## Adjusting pressure to reach a set band gap for MgAlGaO4 (R3m)

Objective: a band gap of 3.156 eV ± 0.020 eV for MgAlGaO4 (R3m), reached by adjusting the pressure. Method: PW91, run in Quantum ESPRESSO. Structures used here come from an earlier relaxation with PBEsol. No settings other than 0, 3, 6 and 9 GPa can be run.

Starting at 0 GPa, the result is 3.050 eV.

With 3 GPa, the next run gives 3.168 eV. This follows from the first run, which used the outermost setting and returned a value that was too low, so only one side of the range was left to search. That meets the target of 3.156 eV within the set tolerance, so no further runs are needed.